Which of these 15 crystals of three elements reaches a shear modulus of 16.88 GPa within 3.00 GPa? Running them in turn with PBE in VASP.

Below is the mean nearest-neighbour distance for every candidate, taken from earlier calculations.

```
candidate     structure  mean nearest-neighbour distance (Å)
Na2CdGe           F-43m                               3.0677
YTi3N4            Pm-3m                               2.2174
LaPt2Sn          P4/mmm                               3.0552
TiAlN2            P-4m2                               1.9431
GeS2O6           P2_1/c                               1.6051
LiMgAl     half-Heusler                               2.7260
Mg4HgTe5           Imm2                               2.8224
CdHg2S3            P3m1                               2.5857
Rb2Sn2O5         P4/mmm                               2.2471
ScTaO4             Cmmm                               2.0132
Sn2TeS           P4/mmm                               3.0818
Mg3N2O8          P2_1/c                               1.5330
CaMgSi     half-Heusler                               2.9204
CaMg2N2           P-3m1                               2.2280
K2WCl6            Fm-3m                               2.6381
```

Among crystals of three elements, earlier results link a larger mean nearest-neighbour distance to a lower shear modulus in most cases. The choice follows this.

First candidate: K2WCl6. Shear modulus: 5.95 GPa. Under target, so smaller mean nearest-neighbour distance next. Candidate CdHg2S3, mean nearest-neighbour distance 2.5857 Å. Result: 15.94 GPa. This is the one. We stop here.